## The formation energy of crystals of space group P-6m2 and the choice of a suitable crystal

Among 13 crystals of space group P-6m2, one is sought whose formation energy equals −1.38 eV/atom within 0.10 eV/atom. The candidates are calculated one after the other with PBEsol in the unnamed plane-wave code.

Earlier calculations give the following values of mean nearest-neighbour distance for the candidates.

\begin{tabular}{lr}
\hline
candidate & mean nearest-neighbour distance (Å) \\
\hline
In2AuSn & 2.926 \\
SrGeSn & 2.984 \\
CaLiPb & 2.987 \\
Y2MnCoO6 & 1.955 \\
YTlAgAuO4 & 2.084 \\
TaWMoAs3 & 2.551 \\
In2CdGeO6 & 1.991 \\
TiAlW & 2.618 \\
Ta3W2N5 & 2.198 \\
La2HS2F & 2.570 \\
Ag2AuSn & 2.880 \\
Y2MnFeO6 & 1.971 \\
Pd2Ir2SiGe & 2.515 \\
\hline
\end{tabular}

The choice is guided by earlier results for crystals of space group P-6m2: where the mean nearest-neighbour distance is larger, the formation energy is mostly higher as well. Starting with Y2MnFeO6, the calculated formation energy is −2.55 eV/atom. As the value falls short of the target, the next candidate should have a larger mean nearest-neighbour distance. This is Pd2Ir2SiGe, at 2.515 Å, which gives −0.22 eV/atom. The last two results, joined by a straight line, point to a mean nearest-neighbour distance of about 2.244 Å. The nearest candidate left is Ta3W2N5 (2.198 Å), which gives −0.89 eV/atom. The result lies above the target. The next choice is therefore In2CdGeO6, whose mean nearest-neighbour distance of 1.991 Å is smaller. Its result is −1.35 eV/atom. This lies within the tolerance, and the crystal is accordingly the one sought.